**Finding the share of In replaced by Y that gives GaInN2 (P3m1) a target volume per atom**

Search over share of In replaced by Y for GaInN2 (P3m1), target volume per atom 13.625 Å³ within 0.070 Å³, using PET-OMAD-S in UPET. Settings other than 0, 33.3, 66.7 and 100 % cannot be run.

The first setting, 33.3 %, gives 13.794 Å³. Too high, and the direction is not yet known, so a second run at 100 %: 14.632 Å³. Away from the target. Switching to the other side, 0 % gives 13.436 Å³. No match. The target of 13.625 Å³ sits between the results for the adjacent settings 0 % and 33.3 %, both outside tolerance. 33.3 % is closest with 13.794 Å³. A straight line between the two results meets the target at roughly 18 %.